## The biaxial strain in the (001) plane at which TlI (rock salt) reaches a target electronic permittivity

We determine the biaxial strain in the (001) plane for which the electronic permittivity of TlI (rock salt) equals 5.901 within 0.010, and we do so by running LDA calculations in VASP. The calculations use crystal structures that we relax beforehand with PBE. The calculations are possible at -0.5, 0, +0.5 and +1 % and at no other setting.

We start at 0 % and obtain 5.831.

Because the result is too low and one run gives no direction, we add a run at −0.5 %, which yields 5.897. This meets the target of 5.901 within the tolerance, and the search finishes after two runs.